Which of 15 crystals of three elements had a formation energy of -0.538 eV/atom, within 0.100 eV/atom? To find out, we calculated the formation energy of one candidate at a time, using PBEsol in Quantum ESPRESSO.

For each candidate, the mean nearest-neighbour distance was available from earlier calculations, and we gathered these values into the table below.

| candidate | structure | mean nearest-neighbour distance (Å) |
|---|---|---|
| Co3Ge2Se2 | R-3m | 2.343 |
| Hf3TiGe4 | Cmmm | 2.630 |
| NbW2Mo2 | Fmm2 | 2.713 |
| TaCo2Mo | Cmmm | 2.622 |
| MnCr3Te4 | P2/m | 2.772 |
| BaSeO4 | F-43m | 1.895 |
| HfSn2N4 | P2_1/m | 2.041 |
| HfSi2N4 | R3m | 1.866 |
| Ta4MoC5 | R-3m | 2.205 |
| Co3Sn2S2 | R-3m | 2.281 |
| Y2MgSe4 | spinel | 2.659 |
| ZnPbTe2 | P3m1 | 2.800 |
| GaCuSe2 | R-3m | 2.320 |
| ScAlO3 | R-3 | 1.922 |
| Hf3GeO8 | Pmm2 | 1.954 |

We used a trend seen in earlier results for crystals of three elements: those with a larger mean nearest-neighbour distance mostly had a higher formation energy. This guided which candidate we picked. Our first calculation was for Co3Sn2S2, which gave -0.437 eV/atom. Too high. We moved to a crystal with a smaller mean nearest-neighbour distance and chose Ta4MoC5, at 2.205 Å. Its result was -0.539 eV/atom. This crystal met the target of -0.538 eV/atom within the tolerance, so we stopped.